## Finding the pressure that gives LaNbO4 (C2/c) a desired bulk modulus

At which pressure does the bulk modulus of LaNbO4 (C2/c) come to 187 GPa, within a tolerance of 3 GPa? To answer this, a series of PBEsol calculations was run in VASP. Calculations are available only at 0, 4, 8 and 12 GPa, so the answer can be given only in terms of these settings.

Starting at 0 GPa, the first run returns 129 GPa. With the first run at one end of the range producing a value that was too low, only settings lying on one side were left to examine. Of these, 4 GPa came next, and the result was 153 GPa. A straight line through the last two runs reaches the target at about 9.7 GPa. The nearest available setting is 8 GPa, which gives 171 GPa. From a straight line through the last two results, the target should be reached at about 11.6 GPa, and the run at the nearest available setting, 12 GPa, yields 187 GPa. With this value inside the tolerance, the search is complete, having taken four runs in total.